Tuning the minimum direct gap of AlN (zinc blende) by biaxial strain in the (001) plane

Here we look for the biaxial strain in the (001) plane at which the minimum direct gap of AlN (zinc blende) equals 4.656 eV, within 0.020 eV, based on r2SCAN calculations in the unnamed code. Runs are available only at the following settings: -1.6, -0.8, 0, +0.8 and +1.6 %.

The search starts at 0 %, which gives 4.842 eV. That is too high. One run does not show which way to go, so a second run follows at -1.6 %. It gives 4.938 eV. Wrong direction. Switching to the other side, the run at +1.6 % gives 4.617 eV. The target lies between the results at 0 % and +1.6 %, so the next run is at +0.8 %, between the two. It gives 4.727 eV. No setting meets the tolerance. The target of 4.656 eV lies between the results for +0.8 % and +1.6 %, but neither is close enough. The closest is +1.6 %, with 4.617 eV. A straight line between the two results reaches 4.656 eV at about +1.32 %.